Here the search runs over 14 crystals of three elements, seeking a minimum direct gap of 3.751 eV within 0.200 eV. We compute one candidate at a time, with RPBE in VASP 6.6.1. We take the structures as relaxed with PBE, a separate method from the one behind the tabulated values. As a guide, the following table lists the mean atomic mass of each candidate, which is known beforehand.

```
candidate  structure  mean atomic mass (u)
LiBF4           Cmcm                    16
Cd2TeSe         P3m1                   108
Tl2SnCl6       Fm-3m                    82
Si2Ge3Sn        Imm2                    65
InCuO2          R-3m                    53
AlInO3           R3c                    38
Y2InN3        I4/mmm                    56
Cd4Te3Se         R3m                   114
HfGeO4         P-4m2                    53
SrMoO4        I4_1/a                    41
Y2Si2O7       P2_1/m                    31
Hf2GeN4       P2_1/m                    69
SiGeO4          P2/c                    27
ZnSiS3           R3c                    38
```

The choice is guided by what earlier results show for crystals of three elements, namely that a higher mean atomic mass mostly comes with a smaller minimum direct gap.

We calculate Y2InN3 first and obtain 0.892 eV. The value is below the target, so we turn to a crystal with a lower mean atomic mass. For LiBF4, at 16 u, the result is 8.642 eV. Fitting a straight line to the last two results gives a mean atomic mass of about 41 u for the target. The best match left is SrMoO4, with 41 u, and it gives 3.736 eV. The search is therefore over: this crystal meets the requirement.